The question is at which pressure the density of Mg2Ge (antifluorite) reaches 3.99 g/cm³, within 0.06 g/cm³. It is answered by calculations with PBE in the unnamed code. At settings other than -2, -1, 0, 0.9, 2.1, 4.5, 9, 15, 22.5 and 30 GPa, no runs could be done.

Starting at 0 GPa, one obtains 3.04 g/cm³. It is known that pressure raises the density. With the current value too low, the search therefore moves to 2.1 GPa, where the result is 3.16 g/cm³. Drawing a straight line through the two most recent results gives an estimate of about 16.62 GPa. At the nearest available setting, 15 GPa, the value is 3.72 g/cm³. A straight line through the last two runs reaches the target at about 21.22 GPa. The nearest available setting is 22.5 GPa, which gives 3.96 g/cm³. The deviation from the target is now within the tolerance, and the search is concluded.